**Tuning the density of Ca2PI (R-3m) by share of P replaced by As**

This section determines, by PBEsol calculations in VASP, the share of P replaced by As that brings the density of Ca2PI (R-3m) to 3.92 g/cm³ within 0.02 g/cm³. Only the settings 0, 33.3, 66.7 and 100 % can be computed.

At 66.7 % the calculation yields 3.77 g/cm³. This is too low. A single run does not show the direction of change, so a second run is made at 0 %, giving 3.45 g/cm³. The linear estimate based on the last two runs is 98 %. At 100 %, the nearest setting available, the result is 3.92 g/cm³. With this result the target of 3.92 g/cm³ is reached within the tolerance, and the search stops.